## Target density among crystals of space group C2

Among 12 crystals of space group C2, one with a density of 4.7 g/cm³ ± 0.1 g/cm³ is to be found. SevenNet-l3i5 calculations in SevenNet are made for one candidate at a time.

The mean atomic mass is already known for each candidate and is listed below.

| candidate | mean atomic mass (u) |
|---|---|
| Al7As4P3 | 41.53 |
| HfSi3O8 | 32.56 |
| MgZn3Ge4O12 | 35.15 |
| Nb4AsP3 | 67.43 |
| Ni3Sb2PCl | 69.43 |
| Mg2SiSnN4 | 31.43 |
| AlAgTeS | 73.63 |
| Sc2GaInSi4O14 | 27.76 |
| CdAu3P6 | 88.92 |
| Ga2CuAgTe2S2 | 78.77 |
| Y2TaNbO8 | 48.30 |
| SiGe2Sn3N8 | 45.82 |

The candidates were chosen with the help of a trend seen in earlier results for crystals of space group C2: where the mean atomic mass is higher, the density is mostly higher as well.

The search is started with CdAu3P6. Its density is found to be 7.3 g/cm³.

The result is above the target. SiGe2Sn3N8, whose mean atomic mass is lower (45.82 u), is calculated next, and 5.7 g/cm³ is obtained.

The value lies above the target, and a candidate with a lower mean atomic mass is taken: Mg2SiSnN4 (31.43 u), which gives 4.2 g/cm³.

Following a straight line through the last two results, a mean atomic mass of about 36.23 u should fit. MgZn3Ge4O12, with 35.15 u, is the nearest remaining and gives 4.7 g/cm³.

This crystal is therefore the one that was sought, and the search ends after four runs.